**Tuning the volume per atom of InGeTe3 (R-3) through the biaxial strain in the (0001) plane**

The aim is to find the biaxial strain in the (0001) plane at which the volume per atom of InGeTe3 (R-3) reaches 29.858 Å³, within 0.080 Å³. Calculations with PET-MAD-S 1.6+D3(BJ) in UPET 0.3.1 are used to answer this. At settings other than -4.5, -3, -1.5 and 0 %, no runs could be done.

The search begins at 0 %, and the result there is 30.993 Å³. Up to this point the value was too high. It is known that stretching a crystal usually gives it more volume, so the search moved to −3 % and obtained 29.904 Å³. This is within the tolerance, so the search ended after two runs.